**Search among films with (11-20) faces for a given ionisation energy**

Aim: find which of 12 films with (11-20) faces has an ionisation energy of 5.270 eV, within 0.090 eV. The ionisation energy is calculated with PBEsol in GPAW, one candidate at a time.

Earlier calculations give the band gap of each candidate. The table lists them.

```
candidate          crystal structure    film  band gap (eV)
Ga2AsN(11-20)                   P3m1   3.6 Å           2.05
ZnSiCS(11-20)                    R3m   9.9 Å           1.02
ScN(11-20)                  P6_3/mmc   5.5 Å           1.04
MgTiNi2Bi2(11-20)                R3m   4.3 Å           0.28
CdHg2Se3(11-20)                 P3m1   6.5 Å           0.92
HfSiC2(11-20)                    R3m   6.6 Å           0.82
CaAlCuSb2(11-20)                P3m1   4.4 Å           1.22
Zn2BeS3(11-20)                  P3m1   3.7 Å           3.37
CdPbSeS(11-20)                   R3m  10.4 Å           1.51
MgZnCd2S4(11-20)                P3m1   8.0 Å           2.21
GaAlAs2(11-20)                   R3m  16.0 Å           0.86
GaIn2As3(11-20)                 P3m1   6.3 Å           0.32
```

Guide for the search: in earlier results for films with (11-20) faces, the ionisation energy is mostly higher where the band gap is larger.

Start with ScN(11-20). The run gives 3.211 eV. Too low. So the next candidate has a larger band gap. This is Zn2BeS3(11-20), at 3.37 eV. Result: 6.376 eV. A linear estimate places the target near a band gap of 2.56 eV. The next candidate is MgZnCd2S4(11-20) (2.21 eV), the closest of those remaining, with a result of 6.157 eV. The result is too high. Next is a crystal with a smaller band gap: CaAlCuSb2(11-20), with 1.22 eV. It gives 4.581 eV. A straight line through the last two results puts the target at a band gap of about 1.65 eV. Closest among those left is CdPbSeS(11-20) (1.51 eV), which gives 5.208 eV. It meets the target of 5.270 eV within the tolerance. The search stops after five runs.